Finding the pressure that gives Tl3AsSe3 (R3m) a desired density

The question here is at which pressure the density of Tl3AsSe3 (R3m) reaches 8.201 g/cm³, within 0.040 g/cm³. Calculations with MS2 in VASP are used to answer it. Calculations are available only at the following settings: 0, 1, 2 and 3 GPa.

A first calculation at 1 GPa yields 7.951 g/cm³. The value so far is too low. Since pressure raises the density, the next setting to try is 3 GPa, which gives 8.433 g/cm³. The last two runs, joined by a straight line, suggest about 2.0 GPa. We therefore try 2 GPa, the nearest available setting, which gives 8.210 g/cm³. Since this agrees with 8.201 g/cm³ within the tolerance, the search is complete after three runs.